At which thickness of a film with (0001) faces does the electron affinity of Li3Bi (P6_3/mmc) reach 1.801 eV, give or take 0.030 eV? Calculations with PBE+D3(BJ) in SIESTA 5.4.2 can answer that. These calculations start from structures that had already been relaxed with another method, PBE. Results can be obtained for 4.3, 8.5, 12.8 and 17 Å and nothing in between.

The search opens at 17 Å, with a result of 2.100 eV. The opening run sat at one end of the range of settings, and its value was too high. With only one direction left to explore, we move to 8.5 Å, which produces 1.801 eV. This meets the target of 1.801 eV within the tolerance, so no further runs are needed. In all, the search took two runs.